# Finding the pressure at which TaAlO4 (P-4m2) reaches a target mean nearest-neighbour distance

At which pressure does the mean nearest-neighbour distance of TaAlO4 (P-4m2) come to 1.922 Å, within 0.001 Å? This was determined from PBE calculations in GPAW. Within this study, runs can be made at 0, 4, 8, 12 and 16 GPa and at no other setting.

A first calculation at 8 GPa results in 1.911 Å. At this stage the result was too low. It is known that pressure usually brings the atoms closer together, so 4 GPa was chosen next, giving 1.917 Å.

At 0 GPa, the setting closest to the linear estimate of 0.7 GPa, the result is 1.922 Å. No further settings were tried, as this value falls within the tolerance. The search thus required three runs.